Among 10 crystals with the spinel structure that contain selenium, which has a formation energy of -1.423 eV/atom, within 0.050 eV/atom? To find out, we calculated the formation energy of one candidate at a time with PET-OMat-S in UPET.

For each candidate, the mean nearest-neighbour distance is already known from earlier calculations, as listed below.

```
candidate  mean nearest-neighbour distance (Å)
Sc2ZnSe4                                2.5585
Sc2NiSe4                                2.4848
Y2MgSe4                                 2.6930
Mn2ZnSe4                                2.5109
Sc2MnSe4                                2.5836
Y2ZnSe4                                 2.6261
Cr2CuSe4                                2.4274
Lu2MgSe4                                2.6692
Cr2NiSe4                                2.3833
MgSc2Se4                                2.6258
```

The choice is guided by earlier results for crystals with the spinel structure that contain selenium: those with a larger mean nearest-neighbour distance mostly have a lower formation energy. Starting with Sc2NiSe4, we obtain a formation energy of -1.162 eV/atom. Since the result is too high, we moved to a larger mean nearest-neighbour distance and calculated Sc2ZnSe4 (2.5585 Å), obtaining -1.401 eV/atom. This crystal satisfies the target of -1.423 eV/atom, which ends the search.